# Finding a crystal with a target volume per atom among crystals that contain nickel

The question is which of 11 crystals that contain nickel has a volume per atom of 11.94 Å³, within 0.10 Å³. The volume per atom was calculated for one candidate at a time, with PBE in VASP 6.6.1. The candidates and their known mean atomic masses are as follows.

```
candidate              mean atomic mass (u)
FeNiPdPt (Pmm2)                      104.01
NbNiAsP (Pnma)                        64.37
FeNi2Pt (P3m1)                        92.08
Mn2NiRhAs2 (Pm)                       70.22
Al3NiPtRu (P4mm)                      72.63
PrMn3NiC (P6/mmm)                     62.74
InCo12Ni10Si6 (F-43m)                 54.40
V2MnGa2Ni3 (Pn-3m)                    59.04
Tb5NiBi3 (P-62m)                     164.48
NiIrSi2 (Pmc2_1)                      76.77
Mn2Be6FeNi20 (Fm-3m)                  48.06
```

Earlier results for crystals that contain nickel show that those with a higher mean atomic mass mostly also have a larger volume per atom, and this is used to guide the choice of candidates.

Starting with Mn2NiRhAs2, the result is 14.11 Å³.

That is too high, so the next candidate should have a lower mean atomic mass: InCo12Ni10Si6, at 54.40 u. It gave 11.89 Å³.

That matches the target of 11.94 Å³, so this crystal is the one looked for.